The question here is which of 15 crystals of space group Pmc2_1 has a Debye temperature of 202.6 K to within 8.0 K. We calculate the Debye temperature candidate by candidate with PET-OMat-S, using UPET.

The volume per atom of each candidate is known from earlier calculations and is listed below.

```
candidate  volume per atom (Å³)
MgCdSe2                   28.37
AlGaSbN                   18.64
FeCoNi                    11.06
NbPt2Si3                  15.60
NiIrSi2                   13.32
TaPt2Si3                  15.55
VPt2Si3                   14.55
AlGaPN                    15.40
CoPdGe2                   14.82
NiPdSiGe                  14.37
Hf2SiGe                   17.81
TiAl2Ni                   14.42
TiWO5                     16.80
TiVO4                     16.80
HfTiPb2N4                 17.30
```

In earlier results for crystals of space group Pmc2_1, candidates with a larger volume per atom mostly had a lower Debye temperature, so we let the volume per atom steer the search. For NiPdSiGe, the first candidate, we obtain 365.4 K. The result exceeds the target, which points to a larger volume per atom. We therefore take AlGaSbN (18.64 Å³) and obtain 286.2 K. To bring the result down, we pick a crystal with a larger volume per atom, namely MgCdSe2 (28.37 Å³), and obtain 208.1 K. This meets the target of 202.6 K within the tolerance, so the search ends with this crystal.